Runs with PET-MAD-S 1.6+D3(BJ) in UPET 0.3.1 are used to find the pressure at which the mean nearest-neighbour distance of Zr4As4C (I4/mmm) equals 2.503 Å within 0.001 Å. Calculations are available only at the following settings: 0, 0.5, 1 and 2 GPa.

We start at 0 GPa and obtain 2.508 Å.

The value so far is too high. Since pressure usually brings the atoms closer together, the next run moves to 0.5 GPa, which gives 2.503 Å. That falls within the tolerance, which ends the search. It took two runs in total.